At what share of Ge replaced by Sn does Si3Ge3N8 (Cc) reach a lattice parameter c of 5.971 Å, within 0.003 Å? I addressed this with a series of HSE06 calculations in the unnamed code. Calculations can be carried out only at the following settings: 0, 33.3, 66.7, 83.3 and 100 %.

The initial calculation at 66.7 % resulted in 5.935 Å. The result is too low, but one point cannot show the direction of change, so I added a run at 0 %. This gave 5.762 Å.

A straight line through the last two runs reaches the target at about 81 %. The nearest available setting is 83.3 %, which gave 5.963 Å. The last step moved in the right direction but not far enough, so I went on to 100 %, which gave 5.970 Å. With this value inside the tolerance, I stopped the search after four runs in total.